Goal: find the share of P replaced by Ge that gives GaP (zinc blende) a distance to the site's neighbours of 2.4110 Å, to within 0.0040 Å. Each run is a PET-OMat-S calculation in UPET 0.3.1. The available settings are 0, 6.25, 12.5 and 25 %. No other settings can be run.

At 0 %, the first run gives 2.3842 Å.

The first run used an end setting and gave a value that was too low. Only settings on one side remain. The next is 12.5 %, which gives 2.4230 Å.

A straight line through the last two runs reaches the target near 8.6 %. The closest available setting is 6.25 %, which gives 2.4120 Å.

This is within the tolerance, so the search ends.